**Selecting from crystals of three elements by target density**

Among 12 crystals of three elements, the task is to find a crystal whose density is 11.185 g/cm³ to within 0.300 g/cm³. The density is calculated with SevenNet-0, in SevenNet 0.13.0, candidate by candidate.

Each candidate's mean atomic mass is known in advance:

\begin{tabular}{lrr}
\hline
candidate & structure & mean atomic mass (u) \\
\hline
Co6Pd3Ir & Pm & 86.5 \\
ScAgS2 & P3m1 & 54.2 \\
Ti4CrN5 & R-3m & 31.3 \\
Ti3VSi8 & Amm2 & 34.9 \\
Cr2CoO4 & spinel & 32.4 \\
MgNb2O6 & P-42\_1m & 34.0 \\
HfCo2Si2 & I4/mmm & 70.5 \\
MnFeF4 & Cmmm & 31.1 \\
Al4Sb3As & Cm & 68.5 \\
Mg5CdO6 & C2/m & 27.5 \\
Fe2PdPt & Cmmm & 103.3 \\
Ga2InN3 & P3m1 & 49.4 \\
\hline
\end{tabular}

In crystals of three elements, as earlier results show, a higher density mostly accompanies a higher mean atomic mass. The search uses this as a guide.

A first calculation, for Fe2PdPt, gives 12.410 g/cm³.

Above target. Next is Co6Pd3Ir, whose mean atomic mass is lower, at 86.5 u. It returns 11.174 g/cm³.

The search ends with this crystal, which meets the target after two runs.